### The transverse speed of sound of crystals that contain tin: locating a chosen value

To find which of 14 crystals that contain tin reaches a transverse speed of sound of 2.07 km/s within 0.07 km/s, calculations with PET-OMAD-S in UPET are made candidate by candidate.

The mean nearest-neighbour distance of each candidate is known from earlier calculations and is listed below.

```json
[
  {"candidate": "Na2MgSnSe3S", "structure": "Cm", "mean nearest-neighbour distance (Å)": 2.5472},
  {"candidate": "Ge3SnS4", "structure": "C2/m", "mean nearest-neighbour distance (Å)": 2.6279},
  {"candidate": "Si4GeSn2C", "structure": "Cm", "mean nearest-neighbour distance (Å)": 2.2018},
  {"candidate": "Ag2HgSnSe3S", "structure": "Cm", "mean nearest-neighbour distance (Å)": 2.5175},
  {"candidate": "La4AlAgSn2", "structure": "C2/m", "mean nearest-neighbour distance (Å)": 3.0466},
  {"candidate": "ZrPtSn2Se8", "structure": "C2/m", "mean nearest-neighbour distance (Å)": 2.5901},
  {"candidate": "SiGe4Sn8Pb3", "structure": "P3m1", "mean nearest-neighbour distance (Å)": 2.6478},
  {"candidate": "HfSnS4", "structure": "Imma", "mean nearest-neighbour distance (Å)": 2.5437},
  {"candidate": "Sn2NCl", "structure": "R-3m", "mean nearest-neighbour distance (Å)": 2.6144},
  {"candidate": "CuAu3Sn2Sb2", "structure": "P2/m", "mean nearest-neighbour distance (Å)": 2.7346},
  {"candidate": "Ge2SnN4", "structure": "Imma", "mean nearest-neighbour distance (Å)": 1.9594},
  {"candidate": "Ti4PdPt3Si2Sn2", "structure": "Cmm2", "mean nearest-neighbour distance (Å)": 2.5662},
  {"candidate": "GeSn", "structure": "zinc blende", "mean nearest-neighbour distance (Å)": 2.6458},
  {"candidate": "Zn2GeSnP4", "structure": "I-4", "mean nearest-neighbour distance (Å)": 2.3668}
]
```

For crystals that contain tin, earlier results indicate that the transverse speed of sound is mostly lower where the mean nearest-neighbour distance is larger. The search uses this as a guide. For HfSnS4, the first candidate, the result is 2.35 km/s. Since the result is too high, the next candidate has a larger mean nearest-neighbour distance. This is Ge3SnS4, at 2.6279 Å, and it gives 2.51 km/s. Here the rule of thumb fails: Ge3SnS4 moved the result away from the target, and the mean nearest-neighbour distance is clearly not all that counts. The search proceeds. Next, because the value is too high, comes CuAu3Sn2Sb2, whose mean nearest-neighbour distance of 2.7346 Å is larger. Its result is 1.46 km/s. A straight line through the last two results puts the target at a mean nearest-neighbour distance of about 2.6726 Å. Of those left, SiGe4Sn8Pb3 comes nearest (2.6478 Å), and it gives 1.70 km/s. The value falls short, so the choice falls on a smaller mean nearest-neighbour distance: GeSn (2.6458 Å) yields 2.12 km/s. Since this is within the tolerance of the target value, this crystal is the one that was looked for, found after five runs.